### Finding a crystal with a set bulk modulus among crystals that contain silicon

The search covers 12 crystals that contain silicon, looking for a bulk modulus of 229 GPa within 6 GPa. I calculated the bulk modulus for one candidate at a time, with PET-OMAD-S in UPET. The table below lists the volume per atom for each candidate, as known from earlier calculations.

| candidate | structure | volume per atom (Å³) |
|---|---|---|
| Si9Ge | R3m | 20.27 |
| Co2RuSi3 | P4/mmm | 11.06 |
| Si3GeSn2 | Cm | 24.69 |
| Si9C | R3m | 17.99 |
| W2Si3C5 | R3m | 11.25 |
| Ti3MoSi2C6 | C2 | 12.01 |
| Si3Pb3N8 | P-6 | 13.63 |
| TaSi2C3 | I-4m2 | 11.60 |
| Co3NiSi8 | Pm-3m | 12.56 |
| Si3Sn | R3m | 23.28 |
| TaSi | Cmmm | 15.39 |
| Si5Ge4Sn | R3m | 22.34 |

A helpful pattern from earlier work on crystals that contain silicon is that those with a larger volume per atom mostly have a lower bulk modulus. We can use that to decide which candidate to try.

Starting with TaSi2C3, the calculated bulk modulus is 207 GPa. This is less than the target, which points toward a smaller volume per atom. Co2RuSi3, with 11.06 Å³, gives 237 GPa. This is more than the target, which points toward a larger volume per atom. W2Si3C5, with 11.25 Å³, gives 230 GPa. That is close enough to 229 GPa, so the search stops with this crystal.